Using PBEsol in Quantum ESPRESSO, we searched for the biaxial strain in the (110) plane at which TiN (rock salt) has an in-plane stress of 5.4 GPa, within 1.0 GPa. Only -2, -1, +1 and +2 % are available as settings for the runs.

We started at +2 %. This gives 11.6 GPa. The current result is too high. Because more stretching needs more tensile stress, the search moved to -1 %, which gave -6.4 GPa. A straight line through the last two runs points to about +1.0 %. The run at +1 %, the nearest setting, gives 6.0 GPa. The search stops here, since the result matches 5.4 GPa within the tolerance.